Calculations with PBE, done in GPAW 26.7.0, are used to find the strain along [11-20] under uniaxial stress at which the minimum direct gap of Si3N4 (P31c) comes to 4.61 eV, within a tolerance of 0.01 eV. For reference, the available settings are 0, +0.8, +1.6 and +2.4 %, and no others.

We begin at +1.6 %, which gives 4.54 eV. With the value too low and only one point so far, we add a run at +0.8 %, which gives 4.61 eV. This falls within the tolerance, so the search is complete.